# Screening of crystals of space group Cm that contain nitrogen for a target Young's modulus

It is to be found which of 12 crystals of space group Cm that contain nitrogen reaches a Young's modulus of 142.97 GPa to within 7.00 GPa. For this, SevenNet-0 calculations in SevenNet 0.13.0 are run on one candidate at a time. Earlier calculations provide the formation energy of every candidate, as shown below.

```
candidate      formation energy (eV/atom)
YAlInN3                            −0.910
YScIn2N4                           −0.801
YAl3In2N6                          −0.859
ZnIn4SnN6                           0.040
Al2Ga3InAs2N4                      −0.306
Sc3GaInN5                          −1.140
Y3Al3In2N8                         −0.944
AlGa2In3N6                         −0.311
AlGa4P4N                           −0.355
YSc4AlInN7                         −1.451
HfTa3Nb2N6                         −1.172
TiMoCN                             −0.553
```

The selection is guided by a trend seen in earlier results for crystals of space group Cm that contain nitrogen: where the formation energy is higher, the Young's modulus is mostly lower.

A first calculation was made for YScIn2N4, giving 195.43 GPa. That is too high, so the next candidate should have a higher formation energy: TiMoCN, with a formation energy of −0.553 eV/atom. It gives 144.56 GPa. The result matches the target, 142.97 GPa, and this crystal is accepted. The search is completed after two runs.